Among 9 crystals that contain tungsten, we looked for one with a formation energy of −0.67 eV/atom, within 0.02 eV/atom. The formation energy was calculated with rev-vdW-DF2 in CP2K, candidate by candidate.

The mean nearest-neighbour distance of every candidate was already known from earlier calculations. Here they are.

```
candidate   structure  mean nearest-neighbour distance (Å)
W3SnS8           Imm2                                2.438
WMoSe4           Pmma                                2.551
ZrW3Si4Ge          Cm                                2.635
W2Mo2Si7Ge       P4mm                                2.609
Ta2PtW         P4/mmm                                2.793
WMo3Te6S2       P-6m2                                2.660
Ta2V2WC5         R-3m                                2.152
WSn3Se8         P-3m1                                2.715
AlGaW2S8           Cm                                2.339
```

We relied on a trend seen in crystals that contain tungsten. Where the mean nearest-neighbour distance was larger, the formation energy was mostly higher too. The next candidate was picked on that basis.

1. We started with W2Mo2Si7Ge. It gave −0.26 eV/atom.
2. The result was above the target. We chose AlGaW2S8, whose mean nearest-neighbour distance was smaller at 2.339 Å. It gave −0.75 eV/atom.
3. We drew a straight line through the last two results. It reached the target at a mean nearest-neighbour distance of about 2.383 Å. The closest remaining candidate was W3SnS8 (2.438 Å). It gave −0.67 eV/atom.

This was the one. It met the target of −0.67 eV/atom, and the search ended after three runs.